This memo records a search among 8 sheets that contain aluminium for a minimum direct gap of 3.0 eV within 0.1 eV, calculating one candidate at a time with r2SCAN+D3(BJ) in GPAW 26.7.0.

For each candidate, mean nearest-neighbour distance is already available from earlier calculations:

| candidate | form | mean nearest-neighbour distance (Å) |
|---|---|---|
| AlTe | 2 layers | 2.603 |
| Al2TeSe | single layer | 2.548 |
| AlSe | 4 layers | 2.452 |
| Al2SeS | single layer | 2.379 |
| AlCl3 | single layer | 2.324 |
| ScAlSe3 | single layer | 2.446 |
| AlGaTe2 | 2 layers | 2.573 |
| Al2GaTe3 | single layer | 2.575 |

Among sheets that contain aluminium, mean nearest-neighbour distance and minimum direct gap mostly move in opposite directions in earlier results: a larger mean nearest-neighbour distance goes with a smaller minimum direct gap. The search uses this.

Candidate 1: ScAlSe3. Result: 1.6 eV. The result is below the target, so the next candidate has a smaller mean nearest-neighbour distance: AlCl3, at 2.324 Å. It gives 6.3 eV. From a straight line through the two latest results, the target corresponds to a mean nearest-neighbour distance of about 2.410 Å. The next candidate is Al2SeS, at 2.379 Å, with a result of 3.0 eV. This crystal satisfies the requirement, so no further candidates are checked. Total: three runs.